### Identifying a crystal with a target bulk modulus among crystals that contain zirconium

We sought, among 15 crystals that contain zirconium, a crystal with a bulk modulus of 238.51 GPa to within 7.00 GPa. Candidates were calculated one after another with PET-OMAD-S using UPET 0.3.1.

For each candidate, the formation energy is already available from earlier calculations and is given in the table below.

```
candidate	structure	formation energy (eV/atom)
Zr3Hf5N8	Cm	-1.9583
Zr2Hf2C3N	I4/mmm	-1.2750
Zr5SiN8	F-43m	-1.4873
ZrNbSi2	Pmc2_1	-0.8465
Ba3Zr2Te3S4	I4mm	-1.5380
ZrHfMo4N6	P312	-0.9246
ZrWGe	Ima2	-0.2755
ZrTi3N4	Pm-3m	-1.9028
CaZrPd2Pb	Cmmm	-0.6017
Zr2TiNb3	P-6m2	0.1686
ZrTi2CN2	I4/mmm	-1.5530
ZrHf2CN2	C2/m	-1.6967
LiZr4CuSb6	I-42m	-0.5598
ZrHf3Mo8	R3m	-0.1506
ZrHfTa2W2	Pmma	-0.0546
```

The choice of candidates was guided by earlier results for crystals that contain zirconium, in which a higher formation energy mostly goes with a lower bulk modulus. The search started with ZrHfTa2W2, whose bulk modulus comes out as 173.80 GPa. The value lies below the target. The next candidate, CaZrPd2Pb, has a lower formation energy of -0.6017 eV/atom and gives 84.53 GPa. Contrary to the rule of thumb, the result for CaZrPd2Pb moved away from the target, indicating that the formation energy is not the only factor. To raise the result, we selected a crystal with a lower formation energy: Zr3Hf5N8, at -1.9583 eV/atom. Its calculation yields 257.24 GPa. Linear estimation from the two most recent results points to a formation energy of about -1.8112 eV/atom. Among the remaining crystals, ZrTi3N4, with -1.9028 eV/atom, is closest and gave 251.54 GPa. As the result exceeds the target, we turned to a crystal with a higher formation energy, namely ZrHf2CN2 (-1.6967 eV/atom), which yields 241.34 GPa. The result lies within the tolerance, and this crystal is therefore the one sought.